### Search over thickness of a film with (110) faces for a set minimum direct gap in CsI (CsCl type)

Question: which thickness of a film with (110) faces brings the minimum direct gap of CsI (CsCl type) to 3.690 eV, within 0.008 eV? Method: RPBE+D3(BJ) in PySCF. Before these calculations, each structure had been relaxed with PBEsol. Runs are available only at 9.6, 12.7, 15.9 and 19.1 Å.

The first calculation is done at 15.9 Å. It gives 3.657 eV.

This falls short of the target. To learn which way the value moves, the next run is at 19.1 Å. The result is 3.688 eV. The result meets the target within the tolerance. No further runs are needed.